## Candidates for a target electron affinity among films that contain oxygen

Question: which of 11 films that contain oxygen has an electron affinity of 4.88 eV, within 0.20 eV? The electron affinity is calculated with PBE in CP2K, one candidate at a time. All structures had been relaxed with PBEsol before these calculations. Values of the band gap from earlier calculations are given for each candidate in the table below.

```
candidate       crystal structure                   film  band gap (eV)
Mg2Pt3O8(0001)               R-3m                  9.7 Å            1.8
TiSiO4(001)                  P2/c                  8.9 Å            1.7
La3YO6(11-20)                P3m1                  5.8 Å            2.5
La2O3(11-20)                P-3m1                  3.9 Å            2.7
MgSiO3(100)                  Pnma                  9.9 Å            3.5
Li2ScInO4(100)              I-4m2                 10.6 Å            2.6
CaSc2ZrO6(010)             P2_1/c                 10.3 Å            3.1
HfTiO4(100)                  P2_1                  9.7 Å            2.4
ZnCdO2(11-20)                 R3m                  8.4 Å            0.8
Sn3Se3S2O(110)                  –  8 Å, O at the surface            0.6
ScNbO4(001)                  P2/c                 10.1 Å            3.1
```

Among films that contain oxygen, a larger band gap mostly goes with a smaller electron affinity, according to earlier results. The choice of the next candidate follows this trend.

The first candidate is TiSiO4(001). Its electron affinity comes out as 4.30 eV. Since the result falls short of the target, the search turns to ZnCdO2(11-20), whose band gap is smaller, at 0.8 eV. Its result is 4.86 eV. This is within the tolerance of the target, so this crystal is the one sought.